Selecting from crystals of three elements by Debye temperature

Calculations with PET-MAD-S 1.6 in UPET, done for one candidate at a time, are used to find which of 11 crystals of three elements has a Debye temperature of 163.85 K, within 20.00 K.

Earlier calculations give the following values of mean nearest-neighbour distance for the candidates.

| candidate | structure | mean nearest-neighbour distance (Å) |
|---|---|---|
| BeAgN | P2_1/c | 1.84 |
| Ti2NbN3 | Immm | 2.11 |
| AlIn6P7 | R3m | 2.51 |
| BaSr3S4 | Pm-3m | 3.08 |
| Ge3Sn3N8 | Imm2 | 1.99 |
| Tl2BrCl | P4/mmm | 3.38 |
| Ba2HF3 | R3m | 2.68 |
| Sc2InN3 | I4/mmm | 2.23 |
| Ti3V2N5 | Immm | 2.09 |
| GeBiTe2 | P2/m | 3.12 |
| InB3As4 | P-43m | 2.20 |

Among crystals of three elements, a larger mean nearest-neighbour distance has mostly gone with a lower Debye temperature in earlier results, and the search uses this as a guide.

1. A first calculation, for Ba2HF3, yields a Debye temperature of 296.59 K.
2. The next candidate, BaSr3S4, has a larger mean nearest-neighbour distance (3.08 Å), as the last result was too high. It gives 317.45 K.
3. Contrary to the rule of thumb, the result for BaSr3S4 is further from the target. The mean nearest-neighbour distance alone does not settle the matter, and the search proceeds. For Tl2BrCl, chosen for its larger mean nearest-neighbour distance of 3.38 Å after a result that was too high, the calculation gives 117.52 K.
4. Too low. Moving to a smaller mean nearest-neighbour distance, the next choice is GeBiTe2 (3.12 Å), which yields 164.08 K.

That is close enough to 163.85 K, so the search stops after four runs.